The aim is a crystal with a band gap of 1.8 eV, within 0.1 eV, chosen from 12 crystals of three elements. Candidates are calculated one by one with rev-vdW-DF2 in VASP 6.6.1.

Here is the formation energy of each candidate, as found in earlier calculations.

```
candidate        formation energy (eV/atom)
Hf2SnS6 (C2/m)                      −1.2892
WSn2S6 (P-3m1)                      −0.4849
Mo6As5P (P-62m)                     −0.2932
InCuSn (I4mm)                        0.0958
ZrHfS4 (P3m1)                       −1.7150
CrPtTe4 (P2/m)                      −0.2449
TaWSi4 (P4/mmm)                     −0.3532
Mo2Te3Se (Imm2)                     −0.3482
PdPtS4 (P2_1/c)                     −0.3869
Al8Se7S (Pm)                        −0.7678
MgSnO2 (P2_1/m)                     −1.9949
Mg3Sn5O8 (P4mm)                     −1.8208
```

I rely on a pattern seen earlier for crystals of three elements: those with a higher formation energy mostly show a smaller band gap. The first candidate is Mo2Te3Se. It gives 0.7 eV. Since the value lies below the target, I choose a crystal with a lower formation energy. This is ZrHfS4 (−1.7150 eV/atom), which gives 0.9 eV. Too low, then. I move to MgSnO2, whose formation energy is lower at −1.9949 eV/atom, and get 1.8 eV. That is within the tolerance, so this is the crystal I was looking for.